### Screening crystals of space group Pmm2 by effective electron mass

Calculations in SIESTA with PBE give the effective electron mass of one candidate at a time. The search covers 11 crystals of space group Pmm2. The target is 0.27 mₑ, within 0.03 mₑ. Structure relaxation was done separately, with PBEsol.

We start from earlier calculations. They give the following minimum direct gap for the candidates.

```
candidate	minimum direct gap (eV)
ScInN2	1.45
MgZr2PbO6	3.28
Sr2NbBiO6	2.03
Sr2ZrHfO6	3.81
Sr2TiSnO6	2.81
Sc2AlInN4	1.47
AlGaIn2As4	0.45
SrZr2PbO6	3.59
CaZr2PbO6	3.62
Sr2HfPbO6	1.28
BaZr2PbO6	3.40
```

We can use a trend here. Earlier results for crystals of space group Pmm2 show that the effective electron mass is mostly larger where the minimum direct gap is larger. This points to the next candidate.

First up: CaZr2PbO6, with an effective electron mass of 0.65 mₑ. That is too high. So a crystal with a smaller minimum direct gap comes next: Sr2TiSnO6, whose minimum direct gap is 2.81 eV. It gives 1.04 mₑ. For Sr2TiSnO6, the value went the wrong way. So minimum direct gap alone does not decide the result. We continue. Since the value exceeds the target, the next candidate should have a smaller minimum direct gap. The choice falls on AlGaIn2As4 (0.45 eV), which gives 0.03 mₑ. Draw a straight line through the last two results. It reaches the target near a minimum direct gap of 1.01 eV. The closest remaining candidate is Sr2HfPbO6 (1.28 eV), which gives 0.25 mₑ. That is close enough to 0.27 mₑ. The search ends after four runs.